**Crystals of three elements: selection by minimum direct gap**

Target: minimum direct gap of 1.48 eV, tolerance 0.09 eV, among 10 crystals of three elements. Minimum direct gap is computed per candidate, using PBEsol in GPAW. These calculations start from structures relaxed with PBE. The table lists the known mean atomic mass of each candidate.

```
candidate  structure  mean atomic mass (u)
Al2CdTe4      spinel                  96.7
GeSnN2          Ima2                  54.8
Zr3TiO8         Amm2                  37.5
Mg3CdS4         P3m1                  39.2
AlIn3O6           Cm                  46.7
PbIF          P4/nmm                 117.7
GaAsO4        P3_121                  34.8
Hf3TiO8       P4/mmm                  59.3
Cd2SeS            Cm                  84.0
Ge2SnTe3        C2/m                 107.8
```

Earlier results for crystals of three elements show that a higher mean atomic mass mostly comes with a smaller minimum direct gap. This guides the choice of candidate.

Starting point GaAsO4, result 3.12 eV.

This is too high, so a crystal with a higher mean atomic mass comes next: Al2CdTe4, whose mean atomic mass is 96.7 u. It gives 0.72 eV.

A straight line through the last two results puts the target at a mean atomic mass of about 77.1 u. Closest remaining: Cd2SeS (84.0 u), giving 0.62 eV.

Cd2SeS moves away from the target despite its mean atomic mass. The rule of thumb is only rough. Result too low. Next candidate GeSnN2, mean atomic mass 54.8 u, lower than before. Result 1.50 eV.

This crystal is the one the search was looking for.